**Picking a crystal by its net spin moment per atom: a look at crystals of space group Immm**

Which of 14 crystals of space group Immm has a net spin moment per atom of 1.439 μB, within 0.050 μB? To find out, we calculate the net spin moment per atom with PBE in GPAW, one candidate at a time. From previous calculations, the candidates have these values of density of states near the Fermi level:

```
candidate  DOS within 0.2 eV of the Fermi level (states/eV per atom)
Fe2Ni3                                                         0.860
Na2CuO2                                                        0.141
Cs2TiAsP                                                       0.458
Hf3V2N5                                                        0.482
AlCo3                                                          0.974
Co3Ir2                                                         1.282
Ni2Cu3                                                         0.912
Ni2Pt                                                          1.505
Mg2CuO3                                                        0.488
Sc3FeC4                                                        0.365
Fe2MoB4                                                        0.537
CrGa4                                                          0.551
FeCo4                                                          0.976
Ta2CrN3                                                        0.535
```

Among crystals of space group Immm, a higher density of states near the Fermi level has mostly gone together with a larger net spin moment per atom in earlier results. That helps decide which candidate to try.

Our first calculation, for Ta2CrN3, gives 0.445 μB.

Since the value falls short, we look for a higher density of states near the Fermi level and choose FeCo4, with 0.976 states/eV per atom. Its result is 1.831 μB.

On a straight line through the last two results, the target falls at a density of states near the Fermi level of about 0.851 states/eV per atom. So we try Fe2Ni3, the closest one left at 0.860 states/eV per atom, and get 1.433 μB.

This crystal fits the target of 1.439 μB, and the search ends here.